The goal is the thickness of a film with (11-20) faces at which ZnSiN2 (P3m1) has an electron affinity of 4.21 eV, to within 0.02 eV. Runs use r2SCAN+D3(BJ) in the unnamed code. Runs are restricted to 4.6, 7.7, 10.7 and 13.8 Å, and no other settings can be requested.

Starting at 13.8 Å, the result is 3.73 eV. Since the first run already sat at the end of the range and fell short of the target, only settings on one side are left. Next is 10.7 Å: 3.76 eV. Not far enough yet. Going further, to 7.7 Å, gives 3.84 eV. The last step went the right way but not far enough, so the next run is at 4.6 Å. It gives 4.22 eV. That is close enough to the target of 4.21 eV, and no further runs are needed.

The table below lists all runs described above, in the order in which they were made.

| thickness (Å) | electron affinity (eV) |
|---|---|
| 13.8 | 3.73 |
| 10.7 | 3.76 |
| 7.7 | 3.84 |
| 4.6 | 4.22 |